Adjusting pressure to set the band gap of NaZn2TlF6 (Pmm2)

For NaZn2TlF6 (Pmm2), the pressure giving a band gap of 3.878 eV, within 0.010 eV, was sought. The runs used WC in GPAW 26.7.0. Runs were available for 0, 2.5, 5 and 7.5 GPa, and only for these.

The run at 0 GPa came first and yielded 3.689 eV. The value from the first run was too low. That run had used an extreme setting, so all remaining settings lay on one side of it, and 2.5 GPa came next, giving 3.761 eV.

From the last two runs, a linear estimate placed the target near 6.6 GPa. Since 7.5 GPa was the closest available setting, it was used, giving 3.881 eV. Since this met the target within the tolerance, the search was complete after three runs.